A crystal is sought among 12 crystals of space group P-43m whose maximum zone-centre phonon frequency without LO shift lies within 20.00 cm⁻¹ of 674.07 cm⁻¹. The candidates are calculated in turn with r2SCAN, run in the unnamed code.

The volume per atom of each candidate is known from earlier calculations and is listed below.

```
candidate,volume per atom (Å³)
Ta4GeC3,16.13
AlIn3Sb4,33.63
Zn3BeS4,18.18
In4Sb3P,32.63
In7CuAu4,22.65
GePb4C3,21.75
NbCu3Se4,22.70
In3BN4,12.50
MgHg3Te4,35.05
GeSn4C3,18.89
NbAu3Se4,27.85
AlIn3As4,26.93
```

For crystals of space group P-43m, earlier results suggest that a larger volume per atom usually comes with a lower maximum zone-centre phonon frequency without LO shift, so the choice follows that trend.

We start with AlIn3Sb4, which gives 290.61 cm⁻¹. A candidate with a smaller volume per atom should bring the value up. The next one is Zn3BeS4, whose volume per atom is 18.18 Å³, and it gives 489.94 cm⁻¹. The last value is too low. Choosing a smaller volume per atom leads to In3BN4, with a volume per atom of 12.50 Å³, which gives 689.24 cm⁻¹. The search ends here after three runs: this crystal meets the target.